Screening crystals that contain bismuth by shear modulus

Question: which of the 13 crystals that contain bismuth reaches a shear modulus of 32 GPa, within 1 GPa? It is answered by calculating one candidate at a time with MACE-MPA-0 in MACE.

For each candidate, earlier calculations provide the formation energy:

| candidate | formation energy (eV/atom) |
|---|---|
| ScInBi2O6 (R3) | -2.03 |
| Bi3SbPClO4 (Cm) | -1.04 |
| Hf4BiAsP2 (P-6m2) | -1.00 |
| Al6GaBiAs6 (R3m) | -0.37 |
| Na4Bi3SbSe8 (R-3m) | -0.72 |
| Ba2LaCu2BiO7 (Pmm2) | -2.05 |
| CdBi2O6 (Pmn2_1) | -0.96 |
| CuAuSnBi (P2/m) | -0.05 |
| Th2BiIO2 (P4mm) | -2.42 |
| BaFe2BiP (I4mm) | -0.36 |
| ScRuBi2O6 (R3) | -1.78 |
| Sr2HgBi2 (Ibam) | -0.66 |
| Ca4BiAsO (I4mm) | -1.66 |

Among crystals that contain bismuth, a higher formation energy has mostly gone with a lower shear modulus in earlier results, so the search uses this as a guide.

1. The search begins with Hf4BiAsP2, which gives 72 GPa.
2. The result lies above the target, so CuAuSnBi, whose formation energy is higher at -0.05 eV/atom, is tried. It gives 19 GPa.
3. A straight line through the last two results puts the target at a formation energy of about -0.28 eV/atom. Of the crystals left, BaFe2BiP comes nearest (-0.36 eV/atom) and gives 32 GPa.

Since this result meets the target within the tolerance, this crystal is the answer.